**Finding the strain along [001] under uniaxial stress that gives TiNb3O8 (P2/m) a target mean nearest-neighbour distance**

At what strain along [001] under uniaxial stress does the mean nearest-neighbour distance of TiNb3O8 (P2/m) reach 2.0203 Å, to within 0.0004 Å? This is answered with a series of MACE-MPA-0 calculations in MACE. The workflow supports runs at the following settings only: -1.5, -0.75, 0, +0.75 and +1.5 %.

At +0.75 %, the initial run yields 2.0229 Å. Because stretching a crystal usually moves its atoms apart and the current value is too high, the workflow selects 0 % as the next setting. It returns 2.0203 Å. With this value inside the tolerance, the workflow finishes.